The band gap of Cd4Te2SeS (Amm2) depends on the share of Cd replaced by Zn. We look for the setting that gives 1.78 eV, within 0.03 eV. Each run uses HSE06 in VASP 6.6.1. Before these calculations we relax all structures with PBEsol. Only a fixed set of settings is available: 0, 25, 50, 75 and 100 %.

The search starts at 100 %, with a result of 1.93 eV. The first run used a setting at one end of the range and gave a value that is too high. Only settings on one side remain. The next run therefore uses 50 %, which gives 1.47 eV.

Fit a straight line to the last two points. It predicts the target at about 84 %. At 75 %, the nearest setting, we obtain 1.76 eV. This lies within the tolerance of the target, so the search ends.

The table lists every run above in the order it was made.

| share replaced (%) | band gap (eV) |
|---|---|
| 100 | 1.93 |
| 50 | 1.47 |
| 75 | 1.76 |